I want to know at what thickness of a film with (10-10) faces the minimum direct gap of ZnS (wurtzite) comes to 2.233 eV, within 0.005 eV, and I determine this from LDA calculations run in Quantum ESPRESSO 7.5. My runs are limited to 6.5, 9.7, 13 and 16.2 Å.

My first setting was 9.7 Å, which gives 2.268 eV. That is too high, and one run does not tell me which direction to go, so I tried 13 Å next. It gives 2.233 eV. This is close enough to the target of 2.233 eV, and the search ends after two runs.